**The biaxial strain in the (001) plane at which YScPb (I4/mmm) reaches a target density**

Which biaxial strain in the (001) plane gives YScPb (I4/mmm) a density of 7.104 g/cm³, within 0.010 g/cm³? We address this with r2SCAN calculations in the unnamed code. Calculations are available only at -2.25, -1.5, -0.75 and 0 %.

The first run, at -0.75 %, gives 7.019 g/cm³.

The result to date is too low. The next step follows from the fact that stretching a crystal usually lowers its density. Setting -1.5 % gives 7.105 g/cm³.

The search is complete after two runs, as this result lies within the tolerance.